### The biaxial strain in the (001) plane needed for a chosen mean nearest-neighbour distance in NaIn (Fd-3m)

Target: a mean nearest-neighbour distance of 3.20 Å for NaIn (Fd-3m), with a tolerance of 0.01 Å. We vary the biaxial strain in the (001) plane and calculate each case with r2SCAN in the unnamed plane-wave code. Only -1.2, 0, +1.2 and +2.4 % are possible settings for a run here.

The first calculation is at 0 %, and it gives 3.17 Å.
The current value is too low, and stretching a crystal usually moves its atoms apart. So the next run uses +1.2 %. The result is 3.18 Å.
Good direction, not there yet. Going further to +2.4 % gives 3.20 Å.
That is inside the tolerance. No further runs are needed.

Here are all of those runs together, in the order we ran them.

| strain (%) | mean nearest-neighbour distance (Å) |
|---|---|
| 0 | 3.17 |
| 1.2 | 3.18 |
| 2.4 | 3.20 |